The task here is to find, among 11 crystals that contain sulfur, a crystal whose band gap is 1.58 eV within 0.09 eV. Each candidate is calculated in turn with HSE06@PBE in GPAW 26.7.0. Before these calculations, the structures were relaxed with a different method, r2SCAN.

The table below gives the mean atomic mass of each candidate, which is known beforehand.

```
candidate         mean atomic mass (u)
HgPb3S4 (P3m1)                  118.80
KSbS2 (C2/c)                     56.24
CsLi3S2 (P-3m1)                  36.31
MgCd2Hg3S6 (Cm)                  86.94
Sn2SO5 (C2/m)                    43.68
MgCdHg2S4 (Pmm2)                 83.27
Ba2CdS3 (Pnma)                   80.54
PtS (P4_2/mmc)                  113.57
ZrS2 (Pnma)                      51.78
SrCaS2 (P4/mmm)                  47.95
Mg5CdSe4S2 (Cm)                  51.16
```

We know from earlier results that, within crystals that contain sulfur, a higher mean atomic mass usually comes with a smaller band gap, and we let this guide the choice.

Starting with Sn2SO5, we obtain a band gap of 3.35 eV. Since the value is too high, we choose MgCd2Hg3S6, which has a higher mean atomic mass of 86.94 u. The calculation yields 1.32 eV. From a straight line through the two latest results, the target should be near a mean atomic mass of 81.40 u. The nearest candidate left is Ba2CdS3, at 80.54 u, with a result of 3.09 eV. A linear estimate based on the last two points places the target at a mean atomic mass of roughly 86.00 u. We therefore calculate MgCdHg2S4, whose mean atomic mass of 83.27 u is closest, and obtain 1.61 eV. With this value inside the tolerance, the search is complete after four runs, and this crystal is the one sought.